**Matching a wanted effective electron mass within crystals of three elements**

Which of 9 crystals of three elements has an effective electron mass of 2.212 mₑ, within 0.070 mₑ? We calculate the effective electron mass for one candidate at a time with PBE in PySCF. The crystal structures come from a prior relaxation with PBE+D3(BJ). For each candidate, earlier calculations supply the band gap, shown in the table that follows.

| candidate | structure | band gap (eV) |
|---|---|---|
| TaAsCl8 | P2 | 2.3 |
| TaSbCl8 | P2 | 2.1 |
| WSeS | P-6m2 | 0.6 |
| TaBiCl8 | P2 | 2.3 |
| WMoO4 | P-6m2 | 0.4 |
| PtSnS4 | P2/m | 0.7 |
| Hf3SeS5 | P31m | 0.9 |
| WSeS | P6_3mc | 0.8 |
| Mo2Te3Se | P3m1 | 0.5 |

Earlier results for crystals of three elements show that those with a larger band gap mostly have a larger effective electron mass. This guides the choice of the next candidate.

First, we calculate TaBiCl8 and obtain 2.290 mₑ. Too high, so we turn to Hf3SeS5, whose band gap of 0.9 eV is smaller. It gives 0.543 mₑ. Too low, so we turn to TaSbCl8, whose band gap of 2.1 eV is larger. It gives 2.196 mₑ. This meets the target of 2.212 mₑ, and the search stops after three runs.